### Searching crystals of two elements for a target effective hole mass

One candidate at a time, WC calculations in FLEUR MaX-R8.1 give the effective hole mass of 12 crystals of two elements, with the aim of reaching 0.324 mₑ within 0.030 mₑ. Structural relaxation had been done earlier, with PBEsol.

For each candidate, the band gap is already known from earlier calculations and is given below.

| candidate | band gap (eV) |
|---|---|
| MgSe (zinc blende) | 2.501 |
| LiBr (wurtzite) | 4.841 |
| MgO (wurtzite) | 3.368 |
| MgTe (wurtzite) | 2.377 |
| MgS (wurtzite) | 3.303 |
| CdS (wurtzite) | 1.060 |
| HfO2 (rutile) | 3.938 |
| BeS (zinc blende) | 2.921 |
| MgSe (wurtzite) | 2.502 |
| MgTe (zinc blende) | 2.331 |
| ZnS (wurtzite) | 2.122 |
| Na3Sb (P6_3/mmc) | 0.441 |

Earlier results for crystals of two elements show that those with a larger band gap mostly have a larger effective hole mass. This guides the choice of the next candidate.

Starting with BeS, the calculation gives 0.454 mₑ. With the value too high, a candidate with a smaller band gap follows. MgSe (wurtzite), whose band gap is 2.502 eV, gives 0.522 mₑ. The rule of thumb does not hold for MgSe (wurtzite), whose result moved away from the target. Other factors besides the band gap play a part, and the search goes on. With the value too high, a candidate with a smaller band gap follows. ZnS, whose band gap is 2.122 eV, gives 0.423 mₑ. The result is too high. Turning to a smaller band gap, the next candidate is CdS (1.060 eV), which gives 0.322 mₑ. The search ends here, as this crystal is the one that was looked for.